**VMoTe4 (P-6m2): finding the biaxial strain in the (0001) plane that gives the wanted maximum atomic spin moment**

The maximum atomic spin moment of VMoTe4 (P-6m2) should come to 1.18 μB (tolerance 0.01 μB). The biaxial strain in the (0001) plane is varied, and each setting is calculated with r2SCAN in VASP. The crystal structures were relaxed beforehand with rev-vdW-DF2. Runs can be done only at -1.5, -0.75, 0, +0.75 and +1.5 %.

At 0 % the result is 1.21 μB.
The value is above the target. To learn the direction, -1.5 % is tried next and gives 1.18 μB.
That meets the target: -1.5 %, with 1.18 μB, after two runs.